Among 12 crystals of space group C2, we want one with a band gap of 4.112 eV, give or take 0.200 eV. The calculations use LAK in VASP 6.6.1 and treat one candidate per run. The geometries used here come from an earlier relaxation with LDA.

Each candidate's mean atomic mass is known in advance. The values are:

| candidate | mean atomic mass (u) |
|---|---|
| BaSr2Co3O6 | 49 |
| LaScTaNbO8 | 49 |
| V2ZnCdO7 | 36 |
| LaScNb2O8 | 41 |
| Hf3Ge3N8 | 62 |
| HfSi2Ge3N8 | 40 |
| W2MoSi3Ge3 | 85 |
| Hf2SiGe3N8 | 51 |
| Si3Ge3N8 | 30 |
| W2MoSiGe5 | 95 |
| Si3GeO8 | 24 |
| BaSr2Zn3O6 | 50 |

In earlier results for crystals of space group C2, the band gap has mostly been smaller where the mean atomic mass is higher, so the mean atomic mass serves as a guide for picking candidates. First up is LaScNb2O8, with a result of 3.895 eV. Since the value is too low, we pick HfSi2Ge3N8, whose mean atomic mass is lower at 40 u. The calculation gives 2.827 eV. The result for HfSi2Ge3N8 moved away from the target, against the rule of thumb, so the mean atomic mass is not all that counts. The search goes on. Since the value is too low, we pick Si3GeO8, whose mean atomic mass is lower at 24 u. The calculation gives 5.636 eV. Since the value is too high, we pick V2ZnCdO7, whose mean atomic mass is higher at 36 u. The calculation gives 2.807 eV. Drawing a straight line through the last two results, we expect the target near a mean atomic mass of 30 u. The closest remaining candidate is Si3Ge3N8 at 30 u, which gives 4.214 eV. Its result is within the tolerance, so the search stops here with this crystal as the answer.